A crystal with a density of states near the Fermi level of 0.37 states/eV per atom, within 0.01 states/eV per atom, was sought among 11 crystals that contain aluminium. The density of states near the Fermi level was calculated for one candidate after another with HSE12s in the unnamed code. The table below gives the volume per atom for each candidate, as obtained in earlier calculations.

```json
[
  {"candidate": "Al2NiCu (Heusler)", "volume per atom (Å³)": 12.357},
  {"candidate": "Al4Co2RhRu (I4/mmm)", "volume per atom (Å³)": 12.034},
  {"candidate": "Al4Co2AgRu (I4/mmm)", "volume per atom (Å³)": 12.650},
  {"candidate": "Al2NiPt (Heusler)", "volume per atom (Å³)": 13.081},
  {"candidate": "Al2NiRh (Heusler)", "volume per atom (Å³)": 12.452},
  {"candidate": "TiAl5 (C2/m)", "volume per atom (Å³)": 16.130},
  {"candidate": "Al3NiCu2 (P4/mmm)", "volume per atom (Å³)": 12.677},
  {"candidate": "Al5Cu (C2/m)", "volume per atom (Å³)": 15.564},
  {"candidate": "Al3NiAg2 (P4/mmm)", "volume per atom (Å³)": 14.893},
  {"candidate": "Al5Ag (C2/m)", "volume per atom (Å³)": 16.621},
  {"candidate": "Al5Ni (C2/m)", "volume per atom (Å³)": 14.689}
]
```

Earlier results for crystals that contain aluminium show that those with a larger volume per atom mostly have a higher density of states near the Fermi level, and this was used to guide the choice of candidates. The first calculation was done for TiAl5 and gave a density of states near the Fermi level of 0.48 states/eV per atom. The result exceeded the target, and Al5Ni, whose volume per atom was 14.689 Å³, was chosen for its smaller volume per atom. It gave 0.32 states/eV per atom. By a linear estimate through the last two results, the target lies at a volume per atom of about 15.139 Å³. Among the remaining candidates, Al3NiAg2 is closest, at 14.893 Å³, and gave 0.25 states/eV per atom. For Al3NiAg2, the result went the wrong way, which shows that the volume per atom does not decide everything. The search was continued from there. To bring the result up, Al5Cu was taken next, as its volume per atom of 15.564 Å³ is larger. It gave 0.37 states/eV per atom. This crystal is therefore the one that was looked for, and the search was ended there.